Aim: among 13 platinum-doped crystals, find one with a substitution energy of 4.73 eV, within 0.30 eV. Candidates are calculated one by one with r2SCAN in VASP 6.6.1. Candidates and their distance to the site's neighbours from prior calculations:

\begin{tabular}{lrrr}
\hline
candidate & crystal structure & defect & mean distance to neighbours (Å) \\
\hline
Ta2Al5Ag & P4/mmm & Pt-doped, cell of 32 atoms & 2.94 \\
Al5Ni2 & P6\_3/mmc & Pt-doped, cell of 28 atoms & 2.54 \\
IrO2 & rutile & Pt-doped, cell of 24 atoms & 2.01 \\
WO3 & P4/nmm & Pt-doped, cell of 32 atoms & 1.91 \\
Nb & bcc & Pt-doped, cell of 32 atoms & 2.85 \\
YRh2Si2 & I4/mmm & Pt-doped, cell of 25 atoms & 2.44 \\
IrRu & R-3m & Pt-doped, cell of 32 atoms & 2.73 \\
Ti3Au & Pm-3n & Pt-doped, cell of 32 atoms & 2.81 \\
Ta2Si & I4/mcm & Pt-doped, cell of 24 atoms & 2.65 \\
Al3Cu2 & P-3m1 & Pt-doped, cell of 30 atoms & 2.64 \\
TiNiSi4 & P4/mmm & Pt-doped, cell of 24 atoms & 2.46 \\
ZnO & zinc blende & Pt-doped, cell of 32 atoms & 2.17 \\
NbN & WC type & Pt-doped, cell of 36 atoms & 2.41 \\
\hline
\end{tabular}

Guide for the search: in platinum-doped crystals, earlier results pair a larger distance to the site's neighbours mostly with a lower substitution energy. Run 1: Pt-doped Ti3Au. Result -1.22 eV. A smaller distance to the site's neighbours should raise the result. Candidate Pt-doped ZnO (2.17 Å) gives 5.66 eV. Since the value is above the target, Pt-doped NbN follows, with its larger distance to the site's neighbours of 2.41 Å. It gives 4.92 eV. This crystal meets the target within tolerance, found after three runs. End of search.